The task is to find, among 9 crystals of two elements, one with a density of 12.45 g/cm³ within 0.40 g/cm³. The density is calculated with PW91 in SIESTA 5.4.2, candidate by candidate. The mean atomic mass of each candidate is already known:

```json
[
  {"candidate": "SrBr2 (fluorite)", "mean atomic mass (u)": 82},
  {"candidate": "Ta2I (C2/m)", "mean atomic mass (u)": 163},
  {"candidate": "HfN (rock salt)", "mean atomic mass (u)": 96},
  {"candidate": "Zn3Bi2 (Pn-3m)", "mean atomic mass (u)": 123},
  {"candidate": "NbP (WC type)", "mean atomic mass (u)": 62},
  {"candidate": "TaO2 (rutile)", "mean atomic mass (u)": 71},
  {"candidate": "TiAg (P4/nmm)", "mean atomic mass (u)": 78},
  {"candidate": "CaIn (CsCl type)", "mean atomic mass (u)": 77},
  {"candidate": "Pt3Pb (Cu3Au type)", "mean atomic mass (u)": 198}
]
```

Earlier results show that for crystals of two elements the mean atomic mass and the density mostly rise together: a higher mean atomic mass, a higher density. The choice follows this rule. The first calculation, for Zn3Bi2, gives 7.28 g/cm³. Below target. The next candidate, Ta2I, has a higher mean atomic mass of 163 u and gives 12.38 g/cm³. This is the crystal that was looked for, and the search ends.